Finding the strain along [1-100] under uniaxial stress that gives Ga2In2Se3S (P3m1) a chosen band gap

The task: find the strain along [1-100] under uniaxial stress at which Ga2In2Se3S (P3m1) has a band gap of 0.933 eV, within 0.007 eV. We calculate with r2SCAN+D4 in the unnamed code. Here the calculation accepts only a few settings, namely 0, +0.5, +1 and +1.5 %.

We begin at 0 %, which gives 0.947 eV.

Our first choice is the setting at one end of the range, and the result is too high. Only one side is left to search. We continue with +0.5 %, which gives 0.912 eV.

We find no setting within the tolerance. The results for 0 % and +0.5 % enclose the target, 0.933 eV, and 0 % lies closest at 0.947 eV. Drawing a straight line between the two, we estimate the target at about +0.20 %.